Search among crystals that contain cadmium by band gap

Using CP2K and LDA, the band gap of 12 crystals that contain cadmium is calculated one candidate at a time until a value of 0.506 eV within 0.100 eV is found. All structures had previously been relaxed using r2SCAN. The mean atomic mass is already known for each candidate and is listed below.

```
candidate,structure,mean atomic mass (u)
Al4Cd2S7O,R3m,41
YCd,CsCl type,101
CdHgO2,P4/nmm,86
Zn2Cd3Sn3O8,C2,60
ZnCd2Se2S,I-4m2,80
Cs2CdSeSO6,R3m,53
Zn2Cd4Se5S,P3m1,84
MgCdS2O8,Amm2,27
MgZn2CdO4,Pm,41
Cd3Te2Se,Imm2,112
CdSiPb,P6_3/mmc,116
Cd2SeS,I2_12_12_1,84
```

Earlier results for crystals that contain cadmium show that those with a higher mean atomic mass mostly have a smaller band gap. For crystals that contain cadmium, this is used to guide the choice. The first candidate is Zn2Cd4Se5S, with a calculated band gap of 0.395 eV. With the result too low, ZnCd2Se2S is calculated next, as its mean atomic mass of 80 u is lower. The value obtained is 0.560 eV. This is the crystal that was looked for. The search is concluded after two runs.